We searched 12 crystals that contain tin for a minimum direct gap of 3.51 eV (within 0.10 eV). The minimum direct gap of each candidate was computed in turn with rSCAN in VASP 6.6.1. Before the calculations reported here, each structure was relaxed with PBE.

The table below gives the mean atomic mass of each candidate, which is known beforehand.

\begin{tabular}{lrr}
\hline
candidate & structure & mean atomic mass (u) \\
\hline
HfGeSn2O8 & Cm & 51.38 \\
Ge2SnTe2Se & P3m1 & 99.69 \\
HfSnO4 & P-4m2 & 60.20 \\
CdSnO3 & C2/m & 55.82 \\
SnPb4SeS4 & R3m & 115.47 \\
ZrHf2SnO8 & Cmmm & 57.91 \\
CaSnO3 & cubic perovskite & 41.36 \\
Ba2TiSnO6 & P4mm & 53.72 \\
SnSiO4 & P6\_3 & 35.13 \\
Mg2GeSnO6 & R3 & 33.59 \\
Pt2Sn2SeS7 & Cm & 77.58 \\
BaSr2Ti2SnO9 & P3m1 & 44.73 \\
\hline
\end{tabular}

We are guided by earlier results for crystals that contain tin, in which a higher mean atomic mass mostly came with a smaller minimum direct gap.

The first candidate is HfSnO4, with a minimum direct gap of 2.43 eV. This is too low, so we turn to a crystal with a lower mean atomic mass: SnSiO4, whose mean atomic mass is 35.13 u. It gives 3.55 eV. This is within the tolerance of the target value, so this crystal is the one we were looking for, found after two runs.